Candidates: 11 crystals of space group P4/mmm. The formation energy of each is calculated in turn with LDA in SIESTA until one reaches −1.13 eV/atom within 0.10 eV/atom.

Candidate mean nearest-neighbour distances from earlier calculations are tabulated below.

```json
[
  {"candidate": "CaMg2AsN", "mean nearest-neighbour distance (Å)": 2.32},
  {"candidate": "Ba2NbSnO6", "mean nearest-neighbour distance (Å)": 2.20},
  {"candidate": "BaZr2PbO6", "mean nearest-neighbour distance (Å)": 2.24},
  {"candidate": "Mn2AuSi", "mean nearest-neighbour distance (Å)": 2.49},
  {"candidate": "Hf2SnPbO6", "mean nearest-neighbour distance (Å)": 2.20},
  {"candidate": "TiTaAl5Co", "mean nearest-neighbour distance (Å)": 2.64},
  {"candidate": "K2TaSbO6", "mean nearest-neighbour distance (Å)": 2.14},
  {"candidate": "Al2CoAg", "mean nearest-neighbour distance (Å)": 2.52},
  {"candidate": "CuPbTe2", "mean nearest-neighbour distance (Å)": 2.95},
  {"candidate": "Sr2LiAuO4", "mean nearest-neighbour distance (Å)": 2.14},
  {"candidate": "Ba2Ca2Cu3HgO8", "mean nearest-neighbour distance (Å)": 2.08}
]
```

Guide for crystals of space group P4/mmm: a larger mean nearest-neighbour distance mostly means a higher formation energy, according to earlier results. Starting with Mn2AuSi, the calculated formation energy is −0.06 eV/atom. To bring the value down, a crystal with a smaller mean nearest-neighbour distance is taken: BaZr2PbO6, at 2.24 Å. Its result is −3.31 eV/atom. From a straight line through the two latest results, the target corresponds to a mean nearest-neighbour distance of about 2.41 Å. The next candidate is CaMg2AsN, at 2.32 Å, with a result of −1.14 eV/atom. This crystal meets the target of −1.13 eV/atom within tolerance. The search ends after three runs.